This section follows a search for the pressure that brings the Fermi velocity of CoSi2 (fluorite) to 8.24 ×10⁵ m/s, with a tolerance of 0.02 ×10⁵ m/s, based on r2SCAN runs in VASP. Runs are available at 0, 5, 10 and 15 GPa and at no other settings, which means the setting in question can only be one of these.

At 0 GPa, the first value obtained is 7.87 ×10⁵ m/s.

With the first run placed at an extreme setting and its result too low, the remaining choices all lay on one side of it. The search therefore continued with 5 GPa, and the result there was 8.01 ×10⁵ m/s.

A linear estimate from the last two results places the target near 13.2 GPa. The closest setting available is 15 GPa, where the value is 8.24 ×10⁵ m/s.

That is close enough to 8.24 ×10⁵ m/s to fall within the tolerance, and no further runs were needed.

Taken together, the runs described above are summarized below in the order of their execution.

| pressure (GPa) | mean Fermi velocity (×10⁵ m/s) |
|---|---|
| 0 | 7.87 |
| 5 | 8.01 |
| 15 | 8.24 |